The goal is to find the biaxial strain in the (110) plane at which the strain normal to the plane for Na (bcc) comes to 0.883 %, within 0.100 %. I ran PBEsol calculations in the unnamed plane-wave code at several settings. We can only run at -1, -0.5, +0.5 and +1 %, which means the closest match among those is the best we can report.

The first run, at -0.5 %, gives 0.580 %. As the value is too low and a crystal that is stretched in a plane usually gets thinner across it, the search shifts to -1 %. That run gave 1.083 %. The target of 0.883 % falls between the results for -1 % and -0.5 %, two neighbouring settings, yet neither one is close enough. -1 % comes nearest at 1.083 %. Interpolating linearly between them puts the target at roughly -0.80 %.